This entry finds the pressure at which the lattice parameter c of C4S3Cl4 (P-1) reaches 8.40 Å, within 0.01 Å. Calculations with r2SCAN+D3(BJ) in the unnamed plane-wave code supply each value. Only the settings 0, 1.5, 3 and 4.5 GPa are available for this search.

Starting at 0 GPa, the calculation gives 8.58 Å.

The value so far is too high. Since pressure usually shortens the lattice parameters, the search moves to 3 GPa, which gives 8.40 Å. This lies within the tolerance, so the search stops here.